Calculations with PBEsol, performed in Quantum ESPRESSO 7.5, are used to determine the biaxial strain in the (001) plane at which Cu (fcc) attains a density of 9.47 g/cm³, to within 0.01 g/cm³. The set of settings at which calculations were possible is limited to -2.25, -1.5, -0.75 and 0 %.

The starting point is 0 %, for which the calculation returns 9.36 g/cm³.

The search has so far produced a value that is too low. As stretching a crystal usually lowers its density, the next run is made at -0.75 %, which returns 9.41 g/cm³.

The last two results, joined by a straight line, indicate a setting of about -1.65 %. The next run uses the closest available value, -1.5 %, and gives 9.47 g/cm³.

This lies within the tolerance around the target of 9.47 g/cm³, and the search ends after three runs.

The runs described above are collected in the following table, in the order in which they were carried out.

| strain (%) | density (g/cm³) |
|---|---|
| 0 | 9.36 |
| -0.75 | 9.41 |
| -1.5 | 9.47 |